# Selecting from crystals that contain gallium by band gap

We search 13 crystals that contain gallium for a band gap of 3.968 eV, within 0.100 eV, with one G0W0@r2SCAN calculation in VASP 6.6.1 per candidate. Structural relaxation was carried out beforehand with r2SCAN. The known mean atomic mass of the candidates is as follows:

```
candidate          mean atomic mass (u)
AlGaIn2As4 (R3m)                     78
AlGaIn2P4 (R3m)                      56
Ga6SbAsP4 (C222)                     62
AlGa2Sb3 (I-4m2)                     89
Al3GaSb4 (P-43m)                     80
Al2Ga3As5 (Imm2)                     64
Mg2AlGa3O8 (R-3m)                    29
Ga7As3P4 (R3m)                       60
Ga2SiSe (I-42d)                      62
AlGaIn2N4 (R3m)                      48
AlGa2As3 (I-4m2)                     65
MgGaInO4 (R3m)                       39
AlGa4In3N8 (Pm)                      48
```

The choice uses the trend found earlier for crystals that contain gallium: a higher mean atomic mass mostly comes with a smaller band gap.

The first candidate, AlGaIn2N4, gives 1.439 eV.

A lower mean atomic mass should raise the result, so Mg2AlGa3O8 (29 u) is calculated next, giving 6.099 eV.

The straight line through the last two results reaches the target near a mean atomic mass of 38 u. The nearest candidate left is MgGaInO4 (39 u), with 3.913 eV.

This result is within tolerance of the target, so this is the crystal sought.